### Selecting from crystals of space group P4/mmm by density of states near the Fermi level

Which of 10 crystals of space group P4/mmm reaches a density of states near the Fermi level of 0.771 states/eV per atom, within 0.030 states/eV per atom? We answer this with rSCAN in VASP, calculating one candidate at a time. We take the crystal structures from relaxations carried out with PBE. The following table gives the known mean atomic mass for all candidates.

```
candidate	mean atomic mass (u)
NbAu	144.94
MnFe3	55.62
NbIr	142.56
Ba2VSnO6	54.03
TiWN2	64.93
Sn2SN	70.87
NbSn2SbO6	54.81
BaAl2SnO6	40.60
TiAlBi2O6	58.88
Ca2LiInO4	33.24
```

This trend holds for crystals of space group P4/mmm in earlier results: as the mean atomic mass gets higher, the density of states near the Fermi level mostly gets higher. It guides which candidate comes next.

First, we calculate TiWN2 and obtain 0.546 states/eV per atom. The result falls short of the target. We pick NbIr, with a higher mean atomic mass of 142.56 u, and obtain 0.778 states/eV per atom. This crystal meets the target, and the search ends.